For MgB2 (P6/mmm), we look for the share of Mg replaced by Sc that brings the longitudinal speed of sound to 10.810 km/s, allowing a tolerance of 0.010 km/s. Each run is a PET-OMAD-S calculation in UPET 0.3.1. For this question, results are available only for 0, 25, 50, 75 and 100 %.

We begin at 75 %, which gives 10.606 km/s.

That lies below the target. To see which direction helps, we add a run at 25 %, and obtain 10.805 km/s.

This is within the tolerance, so the search ends here.